Problem: which of the 14 crystals that contain silicon has an effective electron mass of 0.45 mₑ, to within 0.08 mₑ? The effective electron mass is calculated with PBE in SIESTA, one candidate at a time. Before these calculations, the structures were relaxed with LDA.

Earlier calculations give the band gap of each candidate, listed below.

| candidate | structure | band gap (eV) |
|---|---|---|
| ZrSi5N8 | Pm | 2.645 |
| HfSi5N8 | Pm | 2.962 |
| YNbSiGeO8 | I-4m2 | 2.957 |
| NbAlSiGeO8 | I-4m2 | 3.363 |
| In2Si3O9 | P6_3/mcm | 2.355 |
| Si5PbN8 | Pm | 1.839 |
| ZrHfSiGeO8 | P-1 | 1.461 |
| HfSi4GeN8 | Pm | 2.902 |
| LuNbSiGeO8 | I-4m2 | 3.040 |
| Y2Si3O9 | P6_3/mcm | 4.881 |
| SiGeSnN4 | P2_1/m | 1.945 |
| HfSiGePbO8 | P-1 | 1.294 |
| ScNbSiGeO8 | I-4m2 | 3.170 |
| Si4SnC5 | R3m | 0.335 |

In earlier results for crystals that contain silicon, the band gap and effective electron mass mostly rise together, a larger band gap going with a larger effective electron mass. This shapes the choice.

Starting with HfSi4GeN8, the calculated effective electron mass is 0.89 mₑ.

Too high. We therefore take In2Si3O9, whose band gap is smaller (2.355 eV), and obtain 0.38 mₑ.

We have found the crystal matching 0.45 mₑ, after two runs.